**Searching copper-doped crystals that contain arsenic for the desired change in volume per atom**

Among 10 copper-doped crystals that contain arsenic, the one with a change in volume per atom of 1.74 %, within 0.10 %, was sought by calculating one candidate after another with r2SCAN in VASP. For each candidate, the distance to the site's neighbours is already known from previous calculations and is shown below.

```
candidate   crystal structure                      defect  mean distance to neighbours (Å)
SrCd2As2                P-3m1  Cu-doped, cell of 30 atoms                             2.70
Li4Zn4As3P              P-43m  Cu-doped, cell of 24 atoms                             2.50
NiAs2                    Pnnm  Cu-doped, cell of 24 atoms                             2.44
CdSiAs2                 I-42d  Cu-doped, cell of 32 atoms                             2.45
CaCo2As2               I4/mmm  Cu-doped, cell of 25 atoms                             2.43
CdAs2                  I4_122  Cu-doped, cell of 24 atoms                             2.49
NbSiAs                 P4/nmm  Cu-doped, cell of 24 atoms                             2.56
PdAs2                    Pa-3  Cu-doped, cell of 24 atoms                             2.49
Li2Mg2BiAs              P-4m2  Cu-doped, cell of 24 atoms                             2.97
CsCo2As2               I4/mmm  Cu-doped, cell of 25 atoms                             2.37
```

Since earlier results for copper-doped crystals that contain arsenic mostly pair a larger distance to the site's neighbours with a smaller change in volume per atom, candidates were chosen with this in mind.

The first candidate is Cu-doped Li2Mg2BiAs, whose change in volume per atom comes out as -2.49 %.

Being too low, the result leads to Cu-doped Li4Zn4As3P, a candidate with a smaller distance to the site's neighbours of 2.50 Å. Its calculation gives -1.35 %.

As the result falls short of the target, Cu-doped CsCo2As2, with a smaller distance to the site's neighbours of 2.37 Å, is calculated next and gives 1.75 %.

At 1.75 %, the result for Cu-doped CsCo2As2 meets the target of 1.74 %, which ends the search after three runs.